This search looks for the pressure that brings the minimum optical phonon frequency of AlFe3 (Fm-3m) to 238.67 cm⁻¹ within 1.00 cm⁻¹, using LAMMPS with MEAM. The set of settings that can be run is fixed to 0, 2.5, 5 and 10 GPa.

The first run, at 5 GPa, gives 244.22 cm⁻¹.
Too high so far. A second run at 2.5 GPa will show which direction to take, and it gives 238.46 cm⁻¹.
This is within the tolerance of the target, so the search stops here.